### Finding the strain along [0001] under uniaxial stress that gives Si9Ge5 (R3m) a target volume per atom

We look for the strain along [0001] under uniaxial stress at which Si9Ge5 (R3m) has a volume per atom of 21.140 Å³, within 0.020 Å³, and run PET-MAD-S 1.6 calculations in UPET to find it. Runs exist only at the following settings: -1.5, -0.75, 0, +0.75 and +1.5 %.

At 0 %, the first calculation yields 21.030 Å³.

Because the value is too low and stretching a crystal usually gives it more volume, the search chooses +0.75 % next. That run returns 21.138 Å³. The target, 21.140 Å³, is reached within the tolerance, and the search stops.